# Which of the crystals that contain gallium has the wanted band gap

There are 15 crystals that contain gallium to choose from. The target is a band gap of 1.83 eV, with a tolerance of 0.20 eV. The candidates are calculated one after another with rSCAN in VASP 6.6.1. The atomic positions and cells were relaxed with PBEsol beforehand. The table below shows the known mean atomic mass of each candidate.

\begin{tabular}{lr}
\hline
candidate & mean atomic mass (u) \\
\hline
AlGa2As3 (P3m1) & 65 \\
AlGa2AsP2 (Cm) & 51 \\
AlGa5Sb6 (Cm) & 92 \\
GaC2N (P222\_1) & 27 \\
ScGaO3 (R32) & 33 \\
Zr3Hf2Ga (P-6m2) & 117 \\
Al2GaInO6 (R3) & 33 \\
Ga5InSb2As4 (Pm) & 84 \\
ScGa2InO6 (R3) & 40 \\
GaAlP2 (Pmm2) & 40 \\
Al3GaO6 (R-3) & 25 \\
AlGa3In2As6 (Cm) & 76 \\
Ga2In4Sb3AsP2 (P1) & 92 \\
Ga5InSb3As3 (Cm) & 88 \\
ScAlGa2O6 (P4/mmm) & 31 \\
\hline
\end{tabular}

The choice of candidate follows earlier results. For crystals that contain gallium, the band gap mostly falls as the mean atomic mass rises. I started with Ga5InSb2As4. The calculation gives 0.00 eV. The result falls short of the target. The next crystal needs a lower mean atomic mass. AlGa2AsP2 fits this with 51 u. Its result is 1.77 eV. This crystal meets the target. No further candidates need to be checked.